Which of these 11 films with (110) faces has an ionisation energy of 4.5 eV, to within 0.1 eV? We work through them one at a time with PBEsol in Quantum ESPRESSO 7.5. The atomic positions and cell shapes used here were obtained earlier with PBE. From earlier calculations we already know the band gap of every candidate. Here they are:

| candidate | crystal structure | film | band gap (eV) |
|---|---|---|---|
| MgSiN2(110) | I-42d | 9.8 Å | 2.572 |
| HgTe(110) | zinc blende | 9.4 Å | 0.573 |
| BN(110) | zinc blende | 9.0 Å | 2.211 |
| GaSb(110) | – | 13 Å, Sb at the surface | 0.373 |
| InCuSe2(110) | I-42d | 6.2 Å | 0.789 |
| LaOF(110) | half-Heusler | 10.2 Å | 3.721 |
| PbSe(110) | rock salt | 13.1 Å | 0.900 |
| BSb(110) | zinc blende | 3.7 Å | 0.723 |
| CdTe(110) | – | 12 Å, Te at the surface | 1.172 |
| InP(110) | zinc blende | 4.2 Å | 1.794 |
| In2Se3(110) | Imm2 | 11.6 Å | 1.193 |

A useful guide for films with (110) faces: in earlier results, a larger band gap mostly came with a higher ionisation energy. We choose candidates with this in mind. We begin with BSb(110) and obtain 4.9 eV. That is too high, so next we take a crystal with a smaller band gap: GaSb(110), whose band gap is 0.373 eV. It gives 4.5 eV. That is close enough to 4.5 eV, and this crystal is the one we were after.